Which of 11 films that contain gallium has a surface energy of 0.598 J/m², within 0.030 J/m²? We calculated the surface energy one candidate at a time with PET-MAD-S 1.6 in UPET 0.3.1. The table below lists the mean nearest-neighbour distance of each candidate, as known from earlier calculations.

```
candidate           crystal structure    film  mean nearest-neighbour distance (Å)
Ga4InP5(010)                       Cm   3.9 Å                                 2.31
AlGa2Sb2As(010)                  Imm2   8.5 Å                                 2.55
BaGa2As2(010)                  P2_1/c  19.7 Å                                 2.61
Ga2AsP(11-20)                    P3m1   7.8 Å                                 2.35
GaInO3(001)                      C2/m  11.8 Å                                 1.89
AlGa2In2Sb5(11-20)                R3m   4.5 Å                                 2.67
GaInTe2(11-20)                   R-3m   4.3 Å                                 2.86
AlGa4InAs2P4(010)                  Cm   5.9 Å                                 2.38
Al2GaIn2As5(11-20)                R3m   8.3 Å                                 2.49
TaGaO4(110)                  I4_1/amd   6.8 Å                                 1.88
Ga3As2N(100)                     Imm2   7.6 Å                                 2.09
```

Among films that contain gallium, a larger mean nearest-neighbour distance has mostly gone with a lower surface energy in earlier results, and this guides which candidate to try. A first calculation for GaInTe2(11-20) yields a surface energy of 0.149 J/m². As this falls short of the target, we moved to Al2GaIn2As5(11-20), a crystal with a smaller mean nearest-neighbour distance (2.49 Å), which gives 0.647 J/m². The last two results, taken on a straight line, call for a mean nearest-neighbour distance near 2.53 Å, and the best match remaining, AlGa2Sb2As(010) with 2.55 Å, gives 0.605 J/m². The result falls within the tolerance, so this is the crystal the search was looking for.